For Li (fcc), the bulk modulus should reach 31.08 GPa, within 6.00 GPa. The share of Li replaced by Cu needed is found with PBEsol in VASP 6.6.1. Calculations are available only at 0, 25, 50, 75 and 100 %.

The first result, at 0 %, is 14.02 GPa. Too low at the end of the range: the first run leaves only one side to search. Running 25 % next gives 28.02 GPa. This is within the tolerance, so the search ends after two runs.